Our task is to find, among 13 crystals that contain germanium, a crystal with a band gap of 5.086 eV, within 0.200 eV. Each candidate is calculated in turn with r2SCANh, using VASP 6.6.1. The crystal structures used here had been relaxed beforehand with r2SCAN. As a guide, the following table gives the known mean atomic mass of each candidate.

| candidate | structure | mean atomic mass (u) |
|---|---|---|
| Hf3GeO8 | Pmmm | 61.3 |
| Sc4Ga2Ge3O15 | Cc | 32.4 |
| Au4GePb | I-4m2 | 178.0 |
| ScGa11Ge6O30 | P1 | 36.0 |
| GeO2 | P6_222 | 34.9 |
| SiGe | zinc blende | 50.4 |
| Ge2PbS3 | Immm | 74.8 |
| GeSn3O8 | Pmmm | 46.4 |
| Be2GeSnAs4 | I-4 | 63.6 |
| CaCu2GeTe4 | I-42m | 93.8 |
| Hf2NiPtGe2 | P-4m2 | 126.0 |
| Sc2GeO5 | C2/c | 30.3 |
| Ti2NiPtGe2 | P-4m2 | 82.5 |

Since earlier results for crystals that contain germanium mostly pair a higher mean atomic mass with a smaller band gap, we can use the mean atomic mass to steer the search among these candidates.

Our first choice is SiGe, for which we obtain 1.202 eV.

To raise the result, a candidate with a lower mean atomic mass is selected: Sc2GeO5 (30.3 u), giving 5.883 eV.

If we draw a straight line through the last two results, the target falls at a mean atomic mass of roughly 33.7 u. The closest remaining candidate is GeO2, at 34.9 u, which yields 4.955 eV.

With this result inside the tolerance, we have found the crystal we were looking for.